Finding the pressure at which Ta3Re7 (P3m1) reached the density we wanted

The question was at which pressure the density of Ta3Re7 (P3m1) would reach 19.84 g/cm³, within 0.02 g/cm³, and we answered it with PBEsol calculations in VASP. Only the settings 0, 2, 4 and 6 GPa are admissible for the calculations.

Our first try was at 4 GPa, which came out at 19.96 g/cm³. Since pressure raises the density, and our value was too high, we went to 0 GPa next. It came out at 19.71 g/cm³. We drew a straight line through the last two points, which hit the target near 2.1 GPa. We ran at 2 GPa, the closest setting we had, and got 19.83 g/cm³. This was close enough to 19.84 g/cm³, so no further runs were needed.